## Locating the pressure that yields a desired lattice parameter b for AlB3N4 (Pmm2)

This section locates the pressure at which the calculated lattice parameter b of AlB3N4 (Pmm2) equals 6.07 Å, within 0.04 Å. All runs use PBE+D3(BJ) in VASP. Only the settings 0, 2, 4 and 8 GPa are admissible for the calculations.

We start at 0 GPa and obtain 6.38 Å.

The value obtained so far is too high. It is known that pressure usually shortens the lattice parameters, so the search moves to 2 GPa and obtains 6.09 Å.

No further adjustment is required, as this result meets the tolerance.